We seek, among 10 crystals that contain strontium, one whose Young's modulus is 238.8 GPa within 9.0 GPa, calculating the Young's modulus of one candidate at a time with r2SCAN in the unnamed code.

Values of formation energy from earlier calculations are as follows.

| candidate | structure | formation energy (eV/atom) |
|---|---|---|
| SrHfO3 | cubic perovskite | -3.615 |
| SrMnTeO6 | P312 | -2.052 |
| Sr2MgBiO6 | Fm-3m | -2.140 |
| SrTiNiAs2 | I-4m2 | -1.016 |
| SrNiCl6 | R-3m | -1.370 |
| Ba2SrHf3O9 | P4/mmm | -3.641 |
| SrCaTi2O6 | Fm-3m | -3.419 |
| BaSrCu2Ge6 | Amm2 | -0.353 |
| SrNbO3 | cubic perovskite | -3.092 |
| BaSrTi2O6 | Fm-3m | -3.423 |

Among crystals that contain strontium, a higher formation energy has mostly gone with a lower Young's modulus in earlier results. The choice of candidate follows this trend. For BaSrCu2Ge6, the first candidate, the Young's modulus is 95.8 GPa. Below the target, so the choice moves to a lower formation energy. SrMnTeO6 (-2.052 eV/atom) gives 138.5 GPa. The result falls short of the target. Next: SrCaTi2O6, whose formation energy is lower (-3.419 eV/atom). Result: 297.2 GPa. The linear estimate for the formation energy is about -2.916 eV/atom, and of the remaining candidates SrNbO3 comes nearest, with -3.092 eV/atom. It gives 233.0 GPa. The result matches the target 238.8 GPa, so this is the crystal looked for. The search stops after four runs.